Finding the biaxial strain in the (010) plane that gives Sr2SnS4 (Ama2) the strain normal to the plane I want

The aim is to locate the biaxial strain in the (010) plane for which the strain normal to the plane of Sr2SnS4 (Ama2) comes to -1.1 % within 0.2 %, using PBEsol in VASP. We can run the calculation at -2.4, -1.2, +1.2 and +2.4 % and at no other setting.

The first run, at -2.4 %, gives 2.1 %. At this point the result is too high. We know that a crystal that is stretched in a plane usually gets thinner across it, so the search moves to +1.2 %, and that run gives -1.0 %. That is within the tolerance of the target, so the search stops here.